## Tuning the minimum direct gap of Ba2SrTi3O9 (P4mm) by biaxial strain in the (001) plane

Runs with PBEsol in SIESTA 5.4.2 are used to find the biaxial strain in the (001) plane at which Ba2SrTi3O9 (P4mm) reaches a minimum direct gap of 2.11 eV. A deviation of up to 0.01 eV is accepted. The runs are limited to 0, +0.8, +1.6 and +2.4 %.

The first run, at 0 %, gives 2.20 eV.

The first run sat at the edge of the available settings. Its value came out too high. All remaining candidates lie on one side, and +0.8 % is next. It yields 2.11 eV. This is close enough to the target of 2.11 eV. The search is complete.